# Finding the pressure that gives Y2TeSe2 (I-4m2) a chosen volume per atom

At which pressure does the volume per atom of Y2TeSe2 (I-4m2) reach 29.595 Å³, within 0.200 Å³? Calculations with PBEsol in GPAW answer this. A run can be set up at 0, 2, 4 and 6 GPa, but not at any other setting.

The first setting is 0 GPa, and it gives 32.825 Å³. The current result is too high, and pressure lowers the volume per atom. The search therefore continues with 2 GPa, which gives 31.623 Å³.

Drawing a straight line through the last two results puts the target near 5.4 GPa. The next run is at 6 GPa, the nearest setting available, and gives 29.730 Å³. This is within the tolerance, and the search ends after three runs.